The share of Ga replaced by Al is sought at which Ga3In2As5 (C2) has a formation energy of -0.3493 eV/atom, with a tolerance of 0.0040 eV/atom. Calculations with MACE-MPA-0 in MACE 0.3.16 decide the question. The set of permitted settings is restricted to 0, 33.3, 66.7 and 100 %.

Run 1: at 0 %, result -0.2947 eV/atom.

An extreme setting was used first and gave a value above the target. The search is thus confined to the settings on the opposite side, of which 66.7 % is taken next. It yields -0.3487 eV/atom. The tolerance is met, and no further runs are needed. The search took two runs.